Finding the pressure that gives Zr2SiGeO8 (R3m) a desired lattice parameter c

For Zr2SiGeO8 (R3m), we searched for the pressure that brings the lattice parameter c to 28.9966 Å, allowing a deviation of 0.0200 Å, using rigid-ion Morse as implemented in LAMMPS. Runs are available at 0, 1.5, 3 and 6 GPa and at no other settings.

The first run, at 0 GPa, gives 29.4713 Å. The value so far is too high. Since pressure usually shortens the lattice parameters, the next run moved to 1.5 GPa, which gave 29.3430 Å.

From a straight line through the last pair of results, the target should be reached near 5.5 GPa. The nearest setting available to us is 6 GPa, and it yields 29.0013 Å. The result falls within the tolerance, so this setting is the one we keep.